### Screening elemental crystals by Fermi velocity

This entry searches 9 elemental crystals for one with a Fermi velocity of 12.91 ×10⁵ m/s, allowing 0.40 ×10⁵ m/s. I calculate candidates in turn with PW91, using SIESTA 5.4.2.

The following table shows the mean nearest-neighbour distance of the candidates, as obtained in earlier calculations.

```
candidate	mean nearest-neighbour distance (Å)
Rh (hcp)	2.7061
Au (bcc)	2.8720
Pd (P6_3/mmc)	2.7781
Si (I4_1/amd)	2.5205
Al (fcc)	2.8615
In (Pm-3m)	3.0970
Li (bcc)	2.9574
Pt (fcc)	2.8085
Pt (hcp)	2.7671
```

The choice is guided by earlier results for elemental crystals. In these, crystals with a larger mean nearest-neighbour distance mostly also have a higher Fermi velocity.

I start with Pt (hcp), which gives 3.57 ×10⁵ m/s. Since the value is too low, a larger mean nearest-neighbour distance is needed. Li has 2.9574 Å and gives 8.45 ×10⁵ m/s. The result is below the target. I turn to a crystal with a larger mean nearest-neighbour distance, In (3.0970 Å), which gives 12.84 ×10⁵ m/s. That matches the target of 12.91 ×10⁵ m/s, and the search stops after three runs.